To establish the biaxial strain in the (100) plane at which the bulk modulus of GeO2 (rutile) equaled 201.4 GPa to within 2.0 GPa, a series of PBEsol calculations was run in Quantum ESPRESSO 7.5. Only the settings 0, +1.5, +3 and +4.5 % were available for the calculations.

The first run, at 0 %, gave 228.8 GPa.
With the first result too high at an end of the available range, all remaining candidates lay on a single side. +1.5 % was tried next and gave 215.0 GPa.
Drawing a straight line through the last two points gave an estimate of about +3.0 %. The nearest available setting was +3 %, which gave 200.2 GPa.
The result was accordingly accepted as matching the target of 201.4 GPa, and the search was stopped.

For reference, the complete set of runs is tabulated below in the order of execution.

| strain (%) | bulk modulus (GPa) |
|---|---|
| 0 | 228.8 |
| 1.5 | 215.0 |
| 3 | 200.2 |